SiGe2Sn3N8 (Pm): reaching a target band gap by varying the biaxial strain in the (100) plane

Search for SiGe2Sn3N8 (Pm): at what biaxial strain in the (100) plane is the band gap equal to 0.775 eV, within 0.010 eV? Each run is a PBE calculation in VASP. Runs are available only at -1.5, -0.75, 0, +0.75 and +1.5 %.

At 0 %, the first run gives 0.827 eV.

That is too high. One run does not show which way to go. A second run is made at -0.75 %. It gives 0.877 eV.

A straight line through the two latest runs meets the target at about +0.78 %. At +0.75 %, the nearest setting, the run gives 0.776 eV.

This is within the tolerance. The search ends.